For Ta2O5 (C2/m), the thickness of a film with (001) faces was varied to bring the mean nearest-neighbour distance to 1.9010 Å, within 0.0002 Å. Each run was an LDA calculation in VASP. Calculations could be done only for the settings 3.4, 6.9, 10.3 and 13.8 Å, and no values between or beyond these were available.

A first run was made at 3.4 Å. It gave 1.9370 Å.

With the first result too high at the outermost setting, only one direction was left to search. I then ran 10.3 Å, and it gave 1.9010 Å.

This met the target of 1.9010 Å within the tolerance, so the search was complete.